**Finding the right biaxial strain in the (001) plane for a chosen volume per atom in CaMgHfGe2 (Cmmm)**

At which biaxial strain in the (001) plane does the volume per atom of CaMgHfGe2 (Cmmm) reach 21.2 Å³, within 0.1 Å³? Calculations with MACE-MPA-0 in MACE can answer this. Runs were possible at a fixed set of settings only. These were -2, -1, 0, +1 and +2 %.

The search begins at 0 %, with a result of 20.9 Å³.

The current value is too low. Here the physics helps, since stretching a crystal usually gives it more volume. The next setting is therefore +1 %. It gives 21.1 Å³.

That is within the tolerance, and the search ends.